### Picking one of the crystals that contain molybdenum to match a mean nearest-neighbour distance

Among 12 crystals that contain molybdenum, I searched for a mean nearest-neighbour distance of 2.06 Å within 0.03 Å, running r2SCAN+SOC in the unnamed plane-wave code for one candidate at a time. For guidance, the known mean atomic mass of every candidate is listed below.

| candidate | structure | mean atomic mass (u) |
|---|---|---|
| TiTaMo4 | Cmmm | 102 |
| PtIrWMo | Pmmm | 167 |
| TiMoSi4 | P4/mmm | 43 |
| PtMo | Pmma | 146 |
| HfTaMoC3 | Imm2 | 82 |
| ZrW2MoN2 | Amm2 | 97 |
| TaMoCN | Pmm2 | 76 |
| Nb3Mo | Fm-3m | 94 |
| VMo2SiC4 | P3m1 | 40 |
| TaMoC2 | R3m | 75 |
| Rh5Mo | P-62m | 102 |
| TaMo2SiC4 | P3m1 | 56 |

Previous results for crystals that contain molybdenum say that a higher mean atomic mass mostly means a larger mean nearest-neighbour distance, at least within this group. The search relies on that. I started with TaMoCN. Result: 2.21 Å. Above target, so the next candidate has a lower mean atomic mass: TaMo2SiC4 at 56 u. It gives 1.99 Å. Fitting a line through the last two results gives a mean atomic mass of roughly 62 u. Of the remaining crystals, TaMoC2 comes closest with 75 u, and gives 2.04 Å. That is close enough to 2.06 Å to be within the tolerance, so this crystal is the one sought.